### Screening crystals that contain tellurium for minimum direct gap

This entry seeks, among 12 crystals that contain tellurium, one with a minimum direct gap of 1.44 eV, within 0.10 eV. The minimum direct gap is calculated for one candidate at a time with GLLB-SC in GPAW 26.7.0. All structures were first relaxed with r2SCAN. Below, the candidates appear with their mean atomic mass, which is known in advance.

| candidate | structure | mean atomic mass (u) |
|---|---|---|
| ZnCdTe2 | R3m | 108 |
| Zn4TeSeS2 | P3m1 | 67 |
| SrMgTe2 | R-3m | 92 |
| ZnCdTe2 | P-4m2 | 108 |
| Mg2Cd3Hg3Te8 | P222 | 126 |
| Pb2TeSe | P4mm | 155 |
| ZnCdHgTe3 | Cm | 127 |
| Sn6Pb2Te2Se5S | Pm | 113 |
| TlBiTe2 | R-3m | 167 |
| Sr2Hf2TeO5 | I422 | 74 |
| SrCaTe2 | P4/mmm | 96 |
| Mg4Te3Se | I-42m | 70 |

Earlier results for crystals that contain tellurium show that those with a higher mean atomic mass mostly have a smaller minimum direct gap. This guides the choice among the candidates.

The first candidate is Sr2Hf2TeO5, with a minimum direct gap of 3.47 eV. With the result too high, Mg2Cd3Hg3Te8 is chosen for its higher mean atomic mass of 126 u. It returns 1.11 eV. Joining the two latest results by a straight line points to a mean atomic mass of roughly 119 u. Sn6Pb2Te2Se5S, with 113 u, is nearest among those left and yields 1.53 eV. This crystal matches the target of 1.44 eV and is the one that was looked for. The search ends after three runs.